### Screening of films that contain silicon for a target ionisation energy

Which of 11 films that contain silicon has an ionisation energy of 4.759 eV, within 0.070 eV, is examined here with HSE06 in VASP, the ionisation energy being calculated for one candidate at a time. The calculations were carried out on structures that had already been relaxed with r2SCAN.

For each candidate, the band gap obtained in earlier calculations is given in the table below.

| candidate | crystal structure | film | band gap (eV) |
|---|---|---|---|
| Mg2Si(311) | antifluorite | 22.9 Å | 0.4 |
| TiSiC2(11-20) | P3m1 | 8.1 Å | 1.8 |
| CuSiAsS(11-20) | R3m | 3.8 Å | 2.0 |
| SiSn(001) | Pmma | 12.2 Å, H-capped | 1.0 |
| Cu2SiSe3(010) | Cc | 11.6 Å | 1.1 |
| ThSiO4(110) | I4_1/amd | 10.1 Å | 5.8 |
| CrSi2(0001) | P6_422 | 10.5 Å | 0.5 |
| CdSiSbN(11-20) | P3m1 | 3.9 Å | 2.4 |
| SiC(10-10) | wurtzite | 10.7 Å, H-capped | 3.7 |
| Si2Ge3Sn(100) | Pmn2_1 | 4.0 Å, H-capped | 2.8 |
| SrGaSiH(11-20) | P3m1 | 8.3 Å | 1.0 |

For films that contain silicon, it is known from earlier results that the ionisation energy is mostly higher where the band gap is larger. This relation served as a guide in the search. The first candidate is CdSiSbN(11-20), for which an ionisation energy of 5.456 eV is obtained. The result lies above the target. Accordingly, TiSiC2(11-20), whose band gap of 1.8 eV is smaller, is calculated next and gives 4.705 eV. The target of 4.759 eV is reached within the tolerance, and the search was completed after two runs with this crystal.